We determine the pressure at which the mean nearest-neighbour distance of ScS (rock salt) reaches 2.533 Å to within 0.002 Å, using LDA calculations in CP2K 2026.2. The search is restricted to the discrete settings 0, 2, 4 and 8 GPa.

Starting at 4 GPa, we obtain 2.521 Å.

The result to date is too low. It is established that pressure usually brings the atoms closer together, so the search continues with 2 GPa, for which a value of 2.533 Å is obtained. Agreement with 2.533 Å is thus achieved within the tolerance, concluding the search after two runs.